Among 12 crystals of three elements, one with a minimum direct gap of 5.0 eV, within 0.2 eV, is sought. Candidates are calculated one at a time with r2SCAN in the unnamed code.

Each candidate's formation energy is known from earlier calculations and appears in the following table.

```json
[
  {"candidate": "CsCaBr3", "structure": "P6_3/mmc", "formation energy (eV/atom)": -2.3401},
  {"candidate": "Zn5Te2Se3", "structure": "R3m", "formation energy (eV/atom)": -0.7045},
  {"candidate": "LaYO3", "structure": "P3m1", "formation energy (eV/atom)": -3.7283},
  {"candidate": "HfSiC2", "structure": "R3m", "formation energy (eV/atom)": -0.1543},
  {"candidate": "LaNbO4", "structure": "C2/m", "formation energy (eV/atom)": -3.2747},
  {"candidate": "LiAgCl2", "structure": "R-3m", "formation energy (eV/atom)": -1.3382},
  {"candidate": "Ba3SiSe", "structure": "P3m1", "formation energy (eV/atom)": -0.9657},
  {"candidate": "GaInAs2", "structure": "P-4m2", "formation energy (eV/atom)": -0.4014},
  {"candidate": "ZnIn2O4", "structure": "spinel", "formation energy (eV/atom)": -1.7557},
  {"candidate": "ZrZnO3", "structure": "R-3", "formation energy (eV/atom)": -2.7755},
  {"candidate": "AlInO3", "structure": "R32", "formation energy (eV/atom)": -2.4756},
  {"candidate": "Sc3In2N5", "structure": "R-3m", "formation energy (eV/atom)": -1.2604}
]
```

The choice rests on earlier results for crystals of three elements, in which a higher formation energy mostly comes with a smaller minimum direct gap. Calculated first, HfSiC2 gives a minimum direct gap of 1.6 eV. Too low, so the search moves to a lower formation energy. CsCaBr3, at −2.3401 eV/atom, gives 4.8 eV. CsCaBr3 meets the target with 4.8 eV, after two runs.